## The density as a criterion for choosing among crystals that contain aluminium

Among 11 crystals that contain aluminium, one with a density of 2.06 g/cm³, within 0.20 g/cm³, is wanted. Calculations with PBEsol in VASP 6.6.1 treat one candidate at a time. We know the mean atomic mass of all candidates beforehand. It is given in the table.

```
candidate,structure,mean atomic mass (u)
Al3Ga2As4P,R3m,55.1
AlWN2,P-6m2,59.7
YAlGaN3,P1,37.9
Al7Co4CuRh2,Amm2,49.6
Al2CuRu,P4/mmm,54.6
AlGaIn2As4,Pmm2,78.3
Al2Ga2InP5,Imm2,46.3
Al6O,R-3m,25.4
CaAlInTe2S2,C2,71.6
TiAlWSn3,Cc,102.5
LuAlN2,P4/mmm,57.5
```

Earlier results for crystals that contain aluminium show that those with a higher mean atomic mass mostly have a higher density. This trend guides the choice of the next candidate.

1. We begin with AlGaIn2As4, which gives 5.12 g/cm³.
2. The result exceeds the target. We therefore turn to Al2CuRu, whose mean atomic mass of 54.6 u is lower. Its value is 6.94 g/cm³.
3. Contrary to the rule of thumb, Al2CuRu takes the result further from the target. Other factors besides the mean atomic mass must play a part. We go on. Since the value is too high, the next candidate should have a lower mean atomic mass. For Al6O (25.4 u), the result is 1.97 g/cm³.

The target is reached with Al6O, which gives 1.97 g/cm³.